Goal: a minimum direct gap of 2.8 eV, within 0.1 eV. Candidates: 11 crystals that contain oxygen. Method: PBEsol in SIESTA 5.4.2, one candidate per run. We already have the formation energy of each candidate from earlier calculations. They are listed below.

```
candidate            formation energy (eV/atom)
Ca2PbO4 (I4/mmm)                          -2.06
Hf2Cd3SnO9 (P3m1)                         -2.00
SrCaZr2O6 (Pmm2)                          -3.50
K2TaNbO6 (P4/mmm)                         -2.77
Mg2TaAlO6 (Fm-3m)                         -2.66
Zr2HfTiO8 (Amm2)                          -3.46
BaLi2Ta2O7 (I4/mmm)                       -2.97
ScIn3O6 (Cm)                              -2.18
Sr2ScTaO6 (R-3)                           -3.46
WSnO5 (Pmm2)                              -1.73
ZnAl2GeO6 (I4/m)                          -1.61
```

We choose by formation energy. For crystals that contain oxygen, a higher formation energy has mostly gone with a smaller minimum direct gap.

The first candidate is Ca2PbO4. Its minimum direct gap comes out as 1.5 eV. The value is too low. A lower formation energy should help, so we try BaLi2Ta2O7 (-2.97 eV/atom). It gives 2.5 eV. The result is below the target. We pick a crystal with a lower formation energy. This is Zr2HfTiO8, at -3.46 eV/atom. It gives 2.9 eV. This crystal fits. The search stops here.